Finding a crystal with a given longitudinal speed of sound among crystals of space group P2_1 that contain germanium

We want a crystal with a longitudinal speed of sound of 3.6 km/s, to within 0.1 km/s, from a list of 12 crystals of space group P2_1 that contain germanium. The calculations, with SevenNet-0 in SevenNet 0.13.0, go one candidate at a time.

For each of the candidates, the mean nearest-neighbour distance is known from previous calculations:

```
candidate,mean nearest-neighbour distance (Å)
HfGeO4,1.78
SiGeN2O,1.71
Fe2SiGe,2.33
Co2SiGe,2.34
Mn2SiGe,2.34
Ru2SiGe,2.39
Re2SiGe,2.42
FeNiSiGe,2.35
NiRuGe2,2.41
PdRuGe2,2.49
Mg2SiGeN4,1.87
SiGeO4,1.67
```

Previous results for crystals of space group P2_1 that contain germanium point to a pattern. Those with a larger mean nearest-neighbour distance tend to have a lower longitudinal speed of sound, and this pattern steers the search.

The calculation for Re2SiGe, the first candidate, gives 4.3 km/s. This is too high, so the next candidate should have a larger mean nearest-neighbour distance: PdRuGe2, with 2.49 Å. It gives 3.5 km/s. The value now falls within the accepted range around the target, so this is the crystal the search was after.